Which of 9 films that contain nitrogen has an ionisation energy of 3.90 eV, within 0.10 eV? We calculate the ionisation energy with r2SCAN in VASP 6.6.1, one candidate at a time.

Here are the values of band gap for the candidates, known from earlier calculations.

```
candidate,crystal structure,film,band gap (eV)
CaLiN(010),Pnma,7.3 Å,1.016
In3P2N(11-20),P3m1,7.9 Å,0.948
In3AsPN(010),Cm,6.1 Å,0.953
YSc5N6(010),Cmmm,13.6 Å,0.408
NaNO2(010),Imm2,5.4 Å,2.923
AlGaIn4N6(010),Cm,15.3 Å,0.983
CuPN2(110),I-42d,4.6 Å,1.620
Ca2AuN(110),Cmcm,6.8 Å,0.271
YScInN3(010),Imm2,7.0 Å,1.598
```

For films that contain nitrogen, earlier results point to a simple trend: the band gap and the ionisation energy tend to rise together, so a larger band gap mostly means a higher ionisation energy. That trend guides our choice.

1. First up is In3P2N(11-20). Its ionisation energy is 5.39 eV.
2. Too high. The next candidate should have a smaller band gap, so we pick Ca2AuN(110), with 0.271 eV, and get 2.53 eV.
3. A straight line through the last two results puts the target at a band gap of about 0.595 eV. Of the candidates left, YSc5N6(010) comes nearest (0.408 eV), and it gives 3.94 eV.

This is the crystal we were looking for.